We search 12 crystals of space group P-43m for a shear modulus of 70.76 GPa, allowing a tolerance of 2.00 GPa. Each candidate is treated individually with UPET at the PET-OMAD-S level. For each candidate, the volume per atom has been determined in earlier calculations. These values are collected below.

```
candidate    volume per atom (Å³)
Al4AsP3                     21.04
MgZn3Te4                    29.30
Cu4ICl3                     20.29
MgZn3S4                     20.02
Be4Te3S                     19.97
NaLiZn3Te4                  28.22
K7NaS4                      31.69
Ta3NbRu4Sb4                 19.14
Ga4Sb3As                    26.98
Cu3AsSe4                    20.97
Hf4Ni4GeSn3                 17.84
MgZn3Se4                    23.29
```

Within crystals of space group P-43m, a larger volume per atom has mostly been found together with a lower shear modulus in previous results, and this observation informs which candidate is examined next.

Calculation of the shear modulus of Al4AsP3, the first candidate, gives 40.51 GPa. The value lies below the target. The next candidate, Ta3NbRu4Sb4, has a smaller volume per atom of 19.14 Å³ and gives 59.12 GPa. A linear estimate from the two most recent results suggests a volume per atom of approximately 17.95 Å³. The nearest remaining candidate is Hf4Ni4GeSn3, with 17.84 Å³, which yields 71.51 GPa. With this result, the desired crystal has been found after three runs in total.